# Search over biaxial strain in the (0001) plane for a target strain normal to the plane of InSb (wurtzite)

Calculations with TPSS in VASP 6.6.1 were used to find at which biaxial strain in the (0001) plane the strain normal to the plane of InSb (wurtzite) came to 1.11 %, within 0.10 %. Runs were possible only at -2, -1, +1 and +2 %.

At +2 %, the first result was −1.03 %. The last value was too low. The next setting, −1 %, was taken from the side indicated by the fact that a crystal that is stretched in a plane usually gets thinner across it, and the run gave 0.52 %. From the last two runs, a linear estimate placed the target near −2.1 %. The closest setting that could be used was −2 %, where the value was 1.07 %. That value was close enough to 1.11 %, and the search stopped there, having taken three runs.